### A search of crystals that contain rubidium by transverse speed of sound

The question is which of 11 crystals that contain rubidium has a transverse speed of sound of 2.41 km/s, within 0.06 km/s. I calculated the transverse speed of sound for one candidate at a time, with PBE in Quantum ESPRESSO. The mean nearest-neighbour distance of every candidate is already known from earlier calculations. I have listed them below.

```
candidate,structure,mean nearest-neighbour distance (Å)
Rb2Te,antifluorite,3.724
RbKCd2F6,Fm-3m,2.427
CsRbSnBr6,F-43m,2.940
Rb2WCl6,Fm-3m,2.658
Rb2S,antifluorite,3.378
RbLiH2,P4/mmm,2.697
Rb2WI6,Fm-3m,3.053
CsRbNa4B2O6,Pmm2,1.900
RbSrCl3,Cmcm,2.981
Rb2CaMgF6,Fm-3m,2.265
CsRbHfCl6,F-43m,2.751
```

The choice was guided by earlier results for crystals that contain rubidium. In those, a larger mean nearest-neighbour distance mostly came with a lower transverse speed of sound.

I started with CsRbHfCl6, which gives 1.16 km/s. That is too low. So the next candidate has a smaller mean nearest-neighbour distance: CsRbNa4B2O6, at 1.900 Å. It gives 2.41 km/s. This is the one. The search among the crystals stops here.